Searching crystals that contain sulfur for a target band gap

Using HSE06@PBE in GPAW 26.7.0, we calculate the band gap of candidates from a set of 11 crystals that contain sulfur, one at a time, until one lies within 0.080 eV of 3.042 eV. We did not relax the structures with the same method. They had already been relaxed with PBEsol. The following table gives the known mean atomic mass for each candidate.

```
candidate	mean atomic mass (u)
ZnCd3SeS3 (R3m)	72.2
GaInS3 (C2/m)	56.1
Li8S3O (Pm-3m)	14.0
AlInS3 (Cm)	47.6
Na8SO3 (Pm-3m)	22.0
Cs2S3 (Cmc2_1)	72.4
MgCd5SeS5 (P3m1)	68.8
NaLiS2 (P-3m1)	23.5
Mg3ZnCd2Se3S3 (P31m)	58.0
Ag3PS3 (R3c)	64.4
Cd3TeSeS (Cc)	96.0
```

Among crystals that contain sulfur, a higher mean atomic mass mostly goes with a smaller band gap, according to earlier results. That helps us decide which candidate to try. Our first candidate, Ag3PS3, gives a band gap of 1.869 eV. Since the result is too low, the next candidate should have a lower mean atomic mass. We take NaLiS2 (23.5 u) and get 2.224 eV. We are below the target. The next crystal, Li8S3O, has a lower mean atomic mass (14.0 u) and gives 4.080 eV. A straight line through the last two results puts the target at a mean atomic mass of about 19.3 u. Among the remaining candidates, Na8SO3 comes nearest (22.0 u), and it gives 3.254 eV. The search stops here with no hit. Judging from the results and the selection rule, the mean atomic mass of the wanted crystal should lie between 22.0 u and 23.5 u, and no candidate left on the list has a mean atomic mass in that window. For reference, the nearest value came from Na8SO3: 3.254 eV.